**Screening of crystals that contain tantalum for a target elastic constant C44**

An elastic constant C44 of 56 GPa, to within 5 GPa, is sought among 13 crystals that contain tantalum. One candidate at a time is calculated with PBEsol in the unnamed plane-wave code. The table below lists the candidates together with their volume per atom, as obtained in earlier calculations.

| candidate | volume per atom (Å³) |
|---|---|
| Ta2IrW (Heusler) | 16.14 |
| Ta2NbCN2 (P3m1) | 10.83 |
| Ta2CoRu (P4/mmm) | 14.73 |
| Ta2Nb3 (R-3m) | 17.57 |
| Ta2VC3 (P-3m1) | 10.25 |
| TiTaVN3 (P-6) | 10.21 |
| TaAl3Rh2 (P4mm) | 14.40 |
| TaNbGe (P3m1) | 17.75 |
| TaAl5CuW (P4/mmm) | 14.86 |
| TaNbV2C4 (P4/mmm) | 10.01 |
| HfTa3C4 (P4/mmm) | 11.21 |
| Ta3MoC2 (P3m1) | 13.26 |
| TaNbC2 (P-6) | 11.93 |

For crystals that contain tantalum, a lower elastic constant C44 has mostly been found together with a larger volume per atom in earlier results, and candidates are chosen on this basis.

The first candidate is Ta2NbCN2, and its elastic constant C44 comes out as 190 GPa. As the value lies above the target, Ta2Nb3 is selected, having a larger volume per atom of 17.57 Å³. It gives 60 GPa. The search is ended here, since this crystal is the one sought. It was found after two runs.